We have 10 crystals that contain magnesium and want one with a band gap of 4.931 eV, give or take 0.200 eV. The band gap is obtained from LDA calculations in VASP 6.6.1, for one candidate after another. Structural relaxation was carried out earlier with PBE and not repeated for these calculations. The candidates and their known mean atomic masses are as follows.

```
candidate	structure	mean atomic mass (u)
MgZnCd2Te4	Amm2	103.11
MgZnSi2P4	P2_1	33.72
Y4MgScRh2	R-3m	78.84
Mg2Zn2Si4P5N3	P1	30.54
MgSiO3	R3c	20.08
Cs2Mg3SeN2	P6/mmm	55.71
MgRhP2	R3m	47.29
K2MgF4	I4/mmm	25.50
MgHfO3	Cmce	50.16
MgCd5Te3S3	Pm	88.78
```

Earlier results for crystals that contain magnesium show that those with a higher mean atomic mass mostly have a smaller band gap. This guides the choice of the next candidate. The first candidate is MgZnSi2P4, with a band gap of 1.359 eV. Since this falls short, we choose a candidate with a lower mean atomic mass, namely MgSiO3 (20.08 u). Its result is 4.902 eV. So this crystal is the answer, matching 4.931 eV closely enough.